## Control of the volume per atom of GaCuSe2 (I-42d) by way of the pressure

For GaCuSe2 (I-42d), the volume per atom is to be brought to 20.7 Å³, within 0.1 Å³, by varying the pressure. Calculations with PBEsol in GPAW supply the values. The accessible settings are limited to 0, 2, 4 and 6 GPa.

Run one is made at 0 GPa and gives 21.7 Å³. So far the result is too high. It is known that pressure lowers the volume per atom. The search therefore moves to 4 GPa, which gives 20.7 Å³. The target was 20.7 Å³. This result is within the tolerance, so no further run is needed.